The aim is to find, among 13 crystals of space group I4/mmm that contain platinum, a crystal whose formation energy is -0.78 eV/atom within 0.04 eV/atom. Each candidate is calculated in turn with MACE-MPA-0 in MACE.

Each candidate's volume per atom is known from earlier calculations and appears in the following table.

| candidate | volume per atom (Å³) |
|---|---|
| Fe3Ni4Pt | 12.003 |
| Fe2Pt | 13.377 |
| Na2PtH4 | 13.452 |
| FeCo2Pt2 | 13.220 |
| NiCu2Pt | 12.732 |
| MnFePt6 | 15.086 |
| La2PtO4 | 15.494 |
| TaPt2 | 16.484 |
| AgPt2BiO4 | 13.887 |
| CuPt8 | 15.272 |
| LuPt2Si2 | 16.747 |
| Mn2CoNi12Pt | 11.532 |
| Ga2PdPt5 | 15.308 |

Earlier results for crystals of space group I4/mmm that contain platinum link volume per atom and formation energy: where the volume per atom is larger, the formation energy is mostly lower. This rule guides the search.

The first candidate is Mn2CoNi12Pt, and its formation energy comes out as -0.06 eV/atom. Since the value is too high, Fe2Pt follows, with its larger volume per atom of 13.377 Å³. The result is -0.12 eV/atom. That lies above the target. Choosing a larger volume per atom leads to MnFePt6, at 15.086 Å³, which gives -0.29 eV/atom. The result is too high. Next is TaPt2, whose volume per atom is larger at 16.484 Å³, and it gives -0.76 eV/atom. Its result matches the target of -0.78 eV/atom within the tolerance, and the search stops after four runs.